### Screening crystals that contain carbon for a chosen effective electron mass

We are looking for an effective electron mass of 0.29 mₑ, within 0.02 mₑ, among 11 crystals that contain carbon. The effective electron mass is calculated for one crystal at a time, with PBEsol in GPAW 26.7.0.

For each candidate, the band gap is known from earlier calculations and is shown in the table.

| candidate | structure | band gap (eV) |
|---|---|---|
| Hf2CO6 | C222 | 4.398 |
| Si3PbC4 | P-43m | 2.004 |
| GeSnCO | R3m | 0.368 |
| GeCN2O | Cc | 4.016 |
| TiSi4C5 | P3m1 | 1.035 |
| Si4GeC | P-1 | 0.343 |
| Si3SnC4 | Amm2 | 0.776 |
| LiGaC | half-Heusler | 0.913 |
| Ga4SeC2S | I-4 | 1.406 |
| Si7SnC8 | Pm | 1.428 |
| Na2Mg2CS | P4mm | 0.668 |

To choose the next candidate, we use a trend from earlier results for crystals that contain carbon: where the band gap is larger, the effective electron mass is mostly larger too. The first candidate is TiSi4C5. Its effective electron mass comes out as 1.20 mₑ. That's above the target. Next is GeSnCO, whose band gap is smaller at 0.368 eV, and it gives 0.25 mₑ. Since the result is too low, Na2Mg2CS comes next. Its band gap of 0.668 eV is larger. The calculation gives 0.17 mₑ. The result for Na2Mg2CS moved away from the target, against the rule of thumb. So the band gap is not all that counts here. Being below the target, the result points to a larger band gap. For LiGaC (band gap 0.913 eV), the calculation gave 0.29 mₑ. So this crystal is the one we were looking for.